The aim here is to find the share of Sb replaced by Te at which GaSb (wurtzite) has a lattice parameter a of 4.378 Å, within 0.002 Å. The lattice parameter a was calculated with AM05 in SIESTA. Runs could be performed only at 0, 5.56, 12.5 and 25 %.

We started at 25 %, which gives 4.450 Å.

Because the first run was made at an extreme setting and its value came out too high, the search can move in one direction only. With 12.5 %, the result is 4.379 Å.

This is within the tolerance of the target, and the search ends here.